Finding the biaxial strain in the (0001) plane that gives GaAs (wurtzite) a target minimum direct gap

This page tracks a search for the biaxial strain in the (0001) plane that brings the minimum direct gap of GaAs (wurtzite) to 1.138 eV within 0.020 eV, with each run done in VASP at the HSE06 level. Before these calculations, all structures were relaxed with PBE. Because runs can only be done at -3, -1.5, 0 and +1.5 %, the question has to be settled at one of these settings.

The first run, at 0 %, gives 1.025 eV. That is below the target. To see which way the value moves, we also ran at −3 % and obtained 1.176 eV. Since the results at −3 % and 0 % bracket the target, we try −1.5 %, which lies between them, and get 1.133 eV. That is close enough to the target of 1.138 eV, and no further runs are needed.